Selecting from crystals of three elements by mean nearest-neighbour distance

The question is which of 12 crystals of three elements reaches a mean nearest-neighbour distance of 2.35 Å, with a tolerance of 0.04 Å. PBE calculations in SIESTA test one candidate at a time.

Known for all candidates is the mean atomic mass, listed here:

```
candidate     structure  mean atomic mass (u)
AlIn2As3          I-4m2                 80.23
TaVN2              Imm2                 64.98
Si2GeO6            C222                 24.98
Hf3SiO4            Imm2                 78.44
AlInP2             R-3m                 50.94
CaGePb     half-Heusler                106.64
Ta5NbN6              Cm                 90.14
La2Co2I           P-6m2                104.52
LiTaO3           P4/mbm                 47.18
MgHg3O4            P3m1                 86.26
HfTaNi6           P-6m2                 88.95
Si2P2O           I4/mmm                 26.82
```

For crystals of three elements, earlier results show that the mean nearest-neighbour distance is mostly larger when the mean atomic mass is higher, so the next candidate is chosen with that in mind.

CaGePb comes first. Its mean nearest-neighbour distance is 3.13 Å.

Since the value is too high, AlInP2 follows, with its lower mean atomic mass of 50.94 u. The result is 2.62 Å.

Too high, so the search moves to a lower mean atomic mass. Si2P2O, at 26.82 u, gives 1.94 Å.

By a straight line through the last two results, the target lies at a mean atomic mass of roughly 41.36 u. Next is LiTaO3 (47.18 u), with a result of 2.07 Å.

The results and the rule behind the search point to a mean atomic mass between 47.18 u and 50.94 u, and none of the untried candidates lies within that range. Of the crystals computed in four runs, AlInP2 came closest, at 2.62 Å.